To find which of 14 crystals that contain zirconium has a band gap of 2.3 eV within 0.1 eV, calculations with PBE in VASP 6.6.1 were carried out candidate by candidate. Relaxation of the crystal structures had been carried out with PBEsol before these calculations. The following table gives the known mean atomic mass of every candidate.

| candidate | structure | mean atomic mass (u) |
|---|---|---|
| Sr2ZrPbO6 | Fm-3m | 57 |
| ZrNbSn2O6 | R3m | 52 |
| ZrTiO4 | P2_1/m | 34 |
| ZrTiPb2O6 | I4/m | 65 |
| Zr6Al2Co | P-62m | 73 |
| ZrTaCN | P3m1 | 75 |
| Ba2Zr3NbPb2O12 | I4mm | 62 |
| ZrHfTi2O8 | Imm2 | 41 |
| ZrTi3O8 | I-42m | 30 |
| PbZrO3 | I4/m | 69 |
| ZrHf2TiVN5 | Imm2 | 62 |
| SrZrO3 | Pnma | 45 |
| ZrSi2N4 | P2_1/m | 29 |
| ZrSi3O8 | Cmmm | 25 |

Earlier results for crystals that contain zirconium show that those with a higher mean atomic mass mostly have a smaller band gap. This relation was used to guide the choice of candidates.

1. The first candidate is ZrHf2TiVN5, whose band gap was calculated as 0.0 eV.
2. As the value fell short of the target, ZrTiO4, whose mean atomic mass is lower at 34 u, was calculated next and gave 3.1 eV.
3. The two most recent results, joined by a straight line, point to a mean atomic mass of roughly 41 u. ZrHfTi2O8, with 41 u, is the nearest remaining candidate, and its calculation gave 2.4 eV.

Since the result corresponds to the target of 2.3 eV, this crystal was taken as the one sought.